The question here is which biaxial strain in the (001) plane brings the volume per atom of ZrHf3C2N2 (I4/mmm) to 12.119 Å³ within 0.020 Å³. It is answered with SevenNet-0 calculations in SevenNet. At settings other than -2.25, -1.5, -0.75 and 0 %, no runs could be done.

We start at -2.25 %, which gives 11.870 Å³. Up to this point the value was too low. It is known that stretching a crystal usually gives it more volume, so the search moved to -0.75 % and obtained 12.131 Å³. The result lies close enough to 12.119 Å³ to count as a match, and the search stopped here. By interpolation between the runs, exactly 12.119 Å³ corresponds to about -0.819 %.